### Target lattice parameter c for SnSiO4 (Cmmm): search over share of O replaced by N

The share of O replaced by N is sought at which SnSiO4 (Cmmm) has a lattice parameter c of 2.965 Å, to within 0.002 Å. The lattice parameter c is calculated with PBEsol using the unnamed plane-wave code. Runs can be performed at 0, 3.12, 6.25 and 12.5 %, and at no other setting.

The first run, at 12.5 %, gives 2.971 Å. The first run used the extreme setting at one end of the available range, and its value was already too high. Only settings on one side of it could therefore bring the value down, and the next run used 6.25 %, which gave 2.962 Å. The target of 2.965 Å falls between the results for 6.25 % and 12.5 %, which are neighbouring settings. Both results miss it by more than the tolerance. The nearest is 6.25 %, which gives 2.962 Å. On a straight line between the two, the target corresponds to roughly 8.3 %.